Among 16 crystals that contain tantalum, the goal is a density of 18.41 g/cm³, within 0.50 g/cm³. Candidates are calculated individually with LDA using ABINIT 10.8.3. The mean atomic mass is already known for every candidate, as listed below.

```
candidate     structure  mean atomic mass (u)
Sr2TaAlO6         Fm-3m                 47.92
Ta3Au             Pm-3n                184.95
NaTaO3           P4/mbm                 50.39
TaRuP      half-Heusler                104.33
TaAlPt     half-Heusler                134.34
TaRuBi     half-Heusler                163.67
TaW3              Fm-3m                183.12
TaRuSb     half-Heusler                134.59
TiTaN2            P-3m1                 64.21
HfTaN2            P-3m1                 96.86
Ta3Sn             Pm-3n                165.39
TaMo3              Cmmm                117.20
TiTaC2             R-3m                 63.21
TaIr3        Cu3Au type                189.40
Ta3V              Fm-3m                148.45
TaInPt     half-Heusler                163.62
```

Earlier results show that, for crystals that contain tantalum, those with a higher mean atomic mass mostly have a higher density. The choice of candidates follows this. The first candidate is Sr2TaAlO6, with a density of 7.04 g/cm³. The value is below the target. A crystal with a higher mean atomic mass is needed, so I took Ta3Au (mean atomic mass of 184.95 u), and it gives 18.25 g/cm³. This crystal matches the target within tolerance, which ends the search.